**Screening crystals that contain arsenic for a target longitudinal speed of sound**

The task is to find, among 10 crystals that contain arsenic, a crystal whose longitudinal speed of sound is 6.87 km/s within 0.10 km/s. Each candidate is calculated in turn with MACE-MPA-0, using MACE 0.3.16. We begin with the volume per atom of each candidate, known from previous calculations and set out below.

| candidate | volume per atom (Å³) |
|---|---|
| GaIn5As2N4 (Cm) | 18.78 |
| NbAs2 (I4/mmm) | 16.93 |
| Al3Ga4BiAs6 (I-4m2) | 24.77 |
| TiNbAsC (P4/mmm) | 14.08 |
| BiSb6As (R3m) | 31.92 |
| Al2GaAs3 (Cm) | 23.47 |
| LiHgAs3O6 (R3) | 19.71 |
| Al4As2PN (Cm) | 18.81 |
| AgAsS2 (R-3m) | 19.34 |
| Al3In3AsP5 (Pmm2) | 23.87 |

Previous results for crystals that contain arsenic suggest that a larger volume per atom generally accompanies a lower longitudinal speed of sound. The choice of candidate is guided by this. The first candidate is LiHgAs3O6, whose longitudinal speed of sound comes out at 2.92 km/s. To bring the value up, we move to TiNbAsC, whose volume per atom of 14.08 Å³ is smaller. Its result is 6.90 km/s. With this result we have found the crystal sought, and the search ends.